Problem: find one of 16 crystals that contain calcium with an elastic constant C11 of 227.4 GPa, allowing 10.0 GPa. Calculations use SevenNet-0 in SevenNet, one candidate at a time.

For each candidate, the mean nearest-neighbour distance from earlier calculations is:

| candidate | structure | mean nearest-neighbour distance (Å) |
|---|---|---|
| SrCaSn2O6 | P4/mmm | 2.2090 |
| CaLi5 | P6/mmm | 2.9809 |
| Ca6SeSO4 | P-3m1 | 2.5460 |
| CaSc2CO2 | I4/mmm | 2.2394 |
| CaLaTiAlO6 | F-43m | 2.0645 |
| CaOsTeO2 | P4/mmm | 2.3393 |
| SrCa6Pb | P4/mmm | 3.6408 |
| BaCaSn2O6 | Fm-3m | 2.2364 |
| CaYSbS | P4/mmm | 2.9897 |
| CaHgC2O6 | R-3 | 1.5193 |
| SrCa6Si | P4/mmm | 3.5003 |
| BaCaRu2O6 | P4/mmm | 2.1432 |
| Ca3ZnSe4 | Pm-3m | 2.9171 |
| CaZrO2F2 | R3m | 2.1894 |
| CaAlAsO | P6_3mc | 2.0940 |
| RbCaCO3F | P-6m2 | 1.8134 |

In earlier results for crystals that contain calcium, crystals with a larger mean nearest-neighbour distance mostly have a lower elastic constant C11. This rule, which applies to crystals that contain calcium, directs the search.

We begin with SrCa6Pb and obtain 21.7 GPa.

The result is below target, so a smaller mean nearest-neighbour distance is called for. CaOsTeO2 has 2.3393 Å and comes out at 224.4 GPa.

The condition is satisfied, and the search is complete after two runs.